The question is which strain along [001] under uniaxial stress brings the volume per atom of In2Te5 (I4/m) to 33.18 Å³, within 0.03 Å³. Calculations with PBEsol in Quantum ESPRESSO answer it. The set of possible settings is limited to 0, +0.75, +1.5 and +2.25 %.

The first run, at 0 %, gives 33.03 Å³. So far the result is too low. Since stretching a crystal usually gives it more volume, the next setting is +0.75 %. It gave 33.20 Å³. This is close enough to 33.18 Å³. The search is complete. By interpolation, the setting for exactly 33.18 Å³ is about +0.662 %.